For Mg3ZnO4 (Pm-3m), the biaxial strain in the (001) plane is sought at which the in-plane stress equals 2.39 GPa within a tolerance of 0.50 GPa. The calculations are done with PBE in VASP. A run may be performed at each of the settings -1.6, -0.8, +0.8 and +1.6 %, but at no other setting.

At -0.8 %, the first calculation yields -2.36 GPa. With the value too low, the choice of the next setting follows from physics: more stretching needs more tensile stress. The run at +1.6 % gives 4.03 GPa. Drawing a straight line through the last two points puts the target near +0.98 %. The next run is therefore made at +0.8 %, the nearest available setting, and gives 2.12 GPa. This is within the tolerance, and the search ends here.